### Matching a wanted shear modulus within crystals of space group P4_2/mmc that contain oxygen

We search 11 crystals of space group P4_2/mmc that contain oxygen for a shear modulus of 27 GPa, allowing 1 GPa. The shear modulus of each candidate is computed separately with MACE-MPA-0 in MACE 0.3.16.

Known values of the formation energy, from earlier calculations, are as follows:

```
candidate,formation energy (eV/atom)
BaSrHfPbO6,-2.66
BaSrZrPbO6,-2.58
CuO,-0.72
BaSrHfSnO6,-2.93
LaNbAlPbO6,-2.67
BaSrZrSnO6,-2.85
SrTiSnPbO6,-2.40
LaTiAlPbO6,-2.91
KSrZrNbO6,-2.99
BaSrHfTiO6,-3.38
BaSrTiRuO6,-2.58
```

In earlier results for crystals of space group P4_2/mmc that contain oxygen, the formation energy and the shear modulus mostly moved in opposite directions, with a higher formation energy matching a lower shear modulus. This informs which candidate comes next. First, BaSrTiRuO6: the result is 76 GPa. Too high. The next choice is CuO, whose formation energy of -0.72 eV/atom is higher, and its result is 27 GPa. This crystal falls within the tolerance and is therefore the match. The search took two runs.